The task is to find the pressure for which the volume per atom of LaScO3 (P3m1) equals 13.30 Å³, allowing 0.02 Å³. Runs are done with PBEsol in SIESTA 5.4.2. Calculations are limited to the settings 0, 1.5, 3 and 4.5 GPa.

First run at 0 GPa: 13.62 Å³. 1.5 GPa next, because the value is too high and pressure lowers the volume per atom. Result: 13.46 Å³. A straight line through the last two runs reaches the target at about 3.0 GPa. Nearest available setting is 3 GPa, which gives 13.31 Å³. That meets the target of 13.30 Å³ within tolerance. No further runs needed.